### Which of the crystals that contain sodium has the wanted band gap

Which crystal, of 10 crystals that contain sodium, reaches a band gap of 2.27 eV, within 0.09 eV? Candidates are calculated singly with PBE in ABINIT. From earlier calculations, the formation energy is known for every candidate:

```
candidate,structure,formation energy (eV/atom)
NaAuCl2,P3m1,-0.839
NaLi5Sb2,P3m1,-0.589
Na3SbS4,P-42_1c,-0.772
Na2BiSbO4,C2,-1.380
NaSbSeS,R3m,-0.642
NaInO,half-Heusler,-0.624
Na2TaNbO6,R-3,-2.564
Na3PS4,P-42_1c,-0.892
NaF,rock salt,-2.697
KNaPb7,P3m1,-0.061
```

For crystals that contain sodium, earlier results link a higher formation energy to a smaller band gap in most cases, which helps pick the next candidate. Starting with Na2BiSbO4 gives 1.19 eV. Too low. Next comes Na2TaNbO6, with a lower formation energy of −2.564 eV/atom. Result: 2.30 eV. A match. Search finished after two runs.